### The electron affinity of films with (11-20) faces that contain phosphorus and the selection of a candidate

The question was which of 10 films with (11-20) faces that contain phosphorus had an electron affinity of 3.79 eV, within 0.04 eV. The electron affinity was calculated with PBE+D3 in GPAW, one candidate at a time. The atomic positions and cells had been relaxed with PBEsol before the present calculations were made.

The table below lists the band gap of the candidates, taken from earlier calculations.

```
candidate         crystal structure   film  band gap (eV)
AlGa2P3(11-20)                 P3m1  5.8 Å           0.44
GaIn2P3(11-20)                 P3m1  8.1 Å           1.38
AlGaInP3(11-20)                P3m1  4.0 Å           1.98
AlP(11-20)                 wurtzite  9.7 Å           1.90
ZnGeAsP(11-20)                  R3m  3.9 Å           1.18
BeSiP2(11-20)                   R3m  7.2 Å           0.55
GaInP2(11-20)                  P3m1  4.0 Å           1.91
GaInBP3(11-20)                 P3m1  3.7 Å           1.65
In2SbP(11-20)                   R3m  8.8 Å           0.95
AlGa2SbP2(11-20)               P3m1  4.0 Å           1.79
```

Earlier results for films with (11-20) faces that contain phosphorus had shown that those with a larger band gap mostly had a smaller electron affinity, and this guided the choice.

Starting with AlGaInP3(11-20), the calculation gave 3.72 eV.

The value lay below the target. The next candidate therefore had a smaller band gap: AlP(11-20), with 1.90 eV, which gave 3.79 eV.

This result met the target of 3.79 eV within the tolerance, so the crystal sought had been identified after two runs.